The aim is to find, among 15 crystals that contain iron, one with a degree of spin polarisation near the Fermi level of 50.1 %, within a tolerance of 2.0 %. The calculations use TPSS in VASP 6.6.1 and are done one candidate at a time. Before these calculations, all structures had been relaxed with PBEsol.

Before the search, we already know the mean atomic mass of each candidate, as listed below.

| candidate | mean atomic mass (u) |
|---|---|
| Fe2CoNi (P4/mmm) | 57.3 |
| MnFeNi6 (P4/mmm) | 57.9 |
| Fe3Pd2 (I4/mmm) | 76.1 |
| MnFeNi3Ir3 (P-4m2) | 107.9 |
| FeCo3Si4 (R3) | 43.1 |
| VFeO4 (Cmmm) | 28.5 |
| La2AlFeO6 (R-3) | 45.7 |
| Fe2Ni2CuPt3 (Pmmm) | 109.7 |
| Fe3Pt2 (I4/mmm) | 111.5 |
| FePd (NiAs type) | 81.1 |
| Fe2Ni2PdPt3 (Pmmm) | 115.1 |
| FePd3 (Cu3Au type) | 93.8 |
| Fe2CoPd (Cmmm) | 69.3 |
| FeCoNiPt (Pmmm) | 92.1 |
| Fe3Pt (Cu3Au type) | 90.7 |

For crystals that contain iron, earlier results suggest that a higher mean atomic mass usually comes with a lower degree of spin polarisation near the Fermi level, and the search follows this.

For the first candidate, Fe2CoPd, the degree of spin polarisation near the Fermi level comes out as 66.5 %. The value is too high, which points to a higher mean atomic mass. The next choice, FeCoNiPt at 92.1 u, yields 33.8 %. The last two results, joined by a straight line, suggest a mean atomic mass of about 80.7 u. Among those left, FePd (81.1 u) is closest. The result is 64.3 %. A straight line through the two latest results meets the target at a mean atomic mass of about 86.2 u, so the next candidate is Fe3Pt, at 90.7 u. It yields 50.6 %. This crystal is the one the search was for. It took four runs to find it.